Finding the share of Ga replaced by Al at which Ga6SbAs3P2 (Cm) reaches a target formation energy

To find the share of Ga replaced by Al that brings the formation energy of Ga6SbAs3P2 (Cm) to −0.36 eV/atom (tolerance 0.01 eV/atom), we ran a series of PBEsol calculations in VASP. Within this study, runs can be made at 0, 33.3, 50, 83.3 and 100 % and at no other setting.

At 33.3 %, the initial calculation yields −0.31 eV/atom. To establish a direction after this too-high value, we calculated at 0 %, obtaining −0.27 eV/atom. At 83.3 %, the setting closest to the linear estimate of 75 %, the result is −0.36 eV/atom. No further settings were tried, as this value falls within the tolerance. The search thus required three runs.